**The share of Zn replaced by Mg at which ZnO (rock salt) reaches a chosen mean nearest-neighbour distance**

For ZnO (rock salt), the mean nearest-neighbour distance is to be brought to 2.1457 Å, within 0.0010 Å, by choosing the share of Zn replaced by Mg. Calculations with PBE in SIESTA 5.4.2 at different settings settle the question. Calculations are available only at 0, 25, 50, 75 and 100 %, so the answer has to be chosen from among these settings.

The first run, at 0 %, gives 2.1627 Å. We started at one end of the available settings, and the value there is too high. Only the settings on the opposite side can help, so the next run uses 50 % and yields 2.1489 Å. The direction was right, but the step was too small. Going on to 75 % yields 2.1460 Å. This meets the target of 2.1457 Å within the tolerance, which ends the search.